**Adjusting pressure to reach a target lattice parameter c for B6P (R-3m)**

At which pressure does the lattice parameter c of B6P (R-3m) equal 11.8558 Å, within 0.0050 Å? WC calculations in SIESTA 5.4.2 are used to answer this. Runs are available at 0, 1.5, 3 and 4.5 GPa and at no intermediate or further settings.

Starting at 0 GPa, the calculated value is 11.9250 Å. Because pressure usually shortens the lattice parameters, a value that is too high indicates which side to search. The next setting was 1.5 GPa, and the result was 11.8905 Å. A linear estimate based on the last two runs gives 3.0 GPa. This is rounded to the nearest available setting, 3 GPa, which gives 11.8571 Å. This is within the tolerance, so the search ends after three runs.

The following table gives every run described above, in the order performed.

```
pressure (GPa),c (Å)
0,11.9250
1.5,11.8905
3,11.8571
```